Target estimated Vickers hardness in crystals of two elements

Which of 8 crystals of two elements has an estimated Vickers hardness of 28.5 GPa, within 0.3 GPa? We calculate the estimated Vickers hardness for one candidate at a time with RPBE in SIESTA 5.4.2. The following table gives the known bulk modulus of the candidates. All values are from earlier calculations.

| candidate | bulk modulus (GPa) |
|---|---|
| InAs (Pa-3) | 43.6 |
| SnC (zinc blende) | 109.0 |
| GaN (wurtzite) | 151.4 |
| GaP (wurtzite) | 71.4 |
| GaAs (zinc blende) | 60.5 |
| GaAs (wurtzite) | 56.3 |
| SiC (zinc blende) | 210.9 |
| GaAs (Pa-3) | 52.4 |

The search relies on a rule for crystals of two elements. From earlier results, those with a higher bulk modulus mostly show a higher estimated Vickers hardness.

The search begins with GaAs (wurtzite), which gives 5.8 GPa.

This falls short. The next candidate, GaN, has a higher bulk modulus of 151.4 GPa. Its result is 14.2 GPa.

The result is below the target. Next is SiC, whose bulk modulus is higher, at 210.9 GPa. It gives 28.7 GPa.

This crystal meets the target of 28.5 GPa. The search ends here.